To find the strain along [0001] under uniaxial stress at which the mean nearest-neighbour distance of Zn2SeS (P3m1) is 2.385 Å, within 0.001 Å, I ran a series of calculations with Stillinger-Weber in LAMMPS. Runs are possible only at -1, -0.5, 0, +0.5 and +1 %, so that is the set of settings to choose from.

I started at 0 % and got 2.382 Å.

Since the value was too low and stretching a crystal usually moves its atoms apart, the sensible next step was +1 %. It gave 2.387 Å.

The last two runs, joined by a straight line, point to about +0.60 %. I ran the nearest setting available, +0.5 %, which came out at 2.385 Å.

Since this lies within the tolerance, the search was complete after three runs.